At what biaxial strain in the (10-10) plane does BiFeO3 (R3c) have a density of 8.32 g/cm³, to within 0.01 g/cm³? I find out with calculations in UPET 0.3.1, using PET-OMat-S. The available settings are limited to -3, -2, -1 and 0 %. No other settings can be run.

At 0 % the result is 8.03 g/cm³. So far the result is too low. It is known that stretching a crystal usually lowers its density. This points me to -2 %, and that run gives 8.23 g/cm³. From the last two runs, a straight line points to about -2.9 %. At -3 %, the nearest available setting, the result is 8.32 g/cm³. The result falls inside the tolerance, and I stop the search at this point.

The table below gathers every run from this entry, in the order I carried them out.

```
strain (%),density (g/cm³)
0,8.03
-2,8.23
-3,8.32
```